# The change in volume per atom of point defects in crystals that contain carbon and the search for a wanted value

This section follows a search among 13 point defects in crystals that contain carbon for a change in volume per atom of 3.433 %, within 0.200 %, in which the candidates are calculated one at a time with PBEsol in the unnamed code.

Previous calculations have already established the distance to the site's neighbours of the candidates, and these values are listed here.

```
candidate  crystal structure                                                                defect  mean distance to neighbours (Å)
Zr2W2C3                  R3m                                             B-doped, cell of 28 atoms                            2.269
Ti6CN5                  C2/m                                             O-doped, cell of 24 atoms                            2.176
VGaC2                     Cm                                            Ge-doped, cell of 40 atoms                            1.976
Ti3Nb2CN4                 Cm                                            Bi-doped, cell of 30 atoms                            2.321
HfTi3CN3                 R3m  Mo-doped, +4.5% biaxial strain in the (0001) plane, cell of 32 atoms                            2.223
NbVC2                  P-6m2                                             N-doped, cell of 36 atoms                            2.169
Sc4C3                  I-43d                                             Y-doped, cell of 56 atoms                            2.366
Mo2C                   P-31m                                             N-doped, cell of 27 atoms                            2.079
Ti7C3N4                  R3m                                                               8.33% S                            2.342
CuBC4N4                P-43m                                            Bi-doped, cell of 40 atoms                            2.423
Si2CO6                    C2                                                                 25% B                            1.452
TiC                rock salt                                             S-doped, cell of 54 atoms                            2.294
TaMoCN                 P-6m2                                             P-doped, cell of 32 atoms                            2.344
```

For point defects in crystals that contain carbon, earlier results suggest a simple guide: a larger distance to the site's neighbours usually comes with a larger change in volume per atom. The choice of candidates follows this rule.

The search starts with Ge-doped VGaC2, and the result is −0.244 %. Being too low, this points towards a larger distance to the site's neighbours. The candidate Bi-doped CuBC4N4, with a distance to the site's neighbours of 2.423 Å, gives 3.967 %. Taking the last two results as lying on a straight line, one expects the target near a distance to the site's neighbours of 2.366 Å. We therefore calculate Y-doped Sc4C3, whose distance to the site's neighbours of 2.366 Å is the closest left, and obtain 1.017 %. With the value of 3.967 % for Bi-doped CuBC4N4 as the nearest result, the search has reached its end. What has been computed so far, read together with the rule that shaped the search, requires a distance to the site's neighbours between 2.366 Å and 2.423 Å. Among the candidates still untried, none has a distance to the site's neighbours in that range.